I want the pressure at which the Fermi velocity of Cu3Ir (Cmmm) reaches 5.120 ×10⁵ m/s, within 0.008 ×10⁵ m/s. I calculate it with AM05 in VASP 6.6.1. Before computing the values, I relaxed the structures with r2SCAN. Runs are possible at 0, 4, 8 and 12 GPa only.

I begin with 4 GPa and get 5.105 ×10⁵ m/s. That is below the target. I cannot yet tell the direction, so I run 12 GPa as well. Result: 5.188 ×10⁵ m/s. The target sits between the results at 4 GPa and 12 GPa. So I run 8 GPa. Result: 5.145 ×10⁵ m/s. No setting meets the tolerance. The target lies between the results of 4 GPa and 8 GPa, but neither is close enough. The closer one is 4 GPa, with 5.105 ×10⁵ m/s. A straight line between the two results reaches 5.120 ×10⁵ m/s at about 5.5 GPa.

All runs described above are listed below in the order I made them.

```
pressure (GPa)	mean Fermi velocity (×10⁵ m/s)
4	5.105
12	5.188
8	5.145
```